### Finding the thickness of a film with (10-10) faces at which MgS (wurtzite) reaches a target minimum direct gap

The goal is to find the thickness of a film with (10-10) faces that brings the minimum direct gap of MgS (wurtzite) to 3.972 eV, with a tolerance of 0.030 eV. Each run is an r2SCAN calculation in VASP. You can only run the calculation at the following settings: 3.5, 7, 10.5 and 13.9 Å.

We start at 10.5 Å and get 3.884 eV. We are below the target. To find out which direction helps, we run at 13.9 Å as well, which gives 3.878 eV.

The last step went the wrong way, so the next run is on the other side, at 7 Å. It gives 3.977 eV. We are within the tolerance now, so the search stops here after three runs.